The question for this part of the work was at what biaxial strain in the (100) plane the band gap of SiO2 (Pccn) comes to 5.43 eV, within 0.01 eV. We answered it with optB88-vdW calculations in SIESTA 5.4.2. The set of settings we were able to run comprises 0, +1, +2 and +3 % and nothing else.

Our starting point was +3 %, where the calculation gave 5.22 eV. Since the first result was too low and had come from a setting at the edge of the range, every remaining candidate lay on a single side of it. The search moved to +1 %, and this run gave 5.41 eV. That step was in the right direction but fell short, and going on to 0 % gave 5.47 eV. The settings 0 % and +1 % are neighbours, and the target of 5.43 eV lies between their results, yet both miss it by more than the tolerance allows. The closest result came from +1 %, at 5.41 eV, and a linear interpolation suggests the target would be reached at about +0.7 %.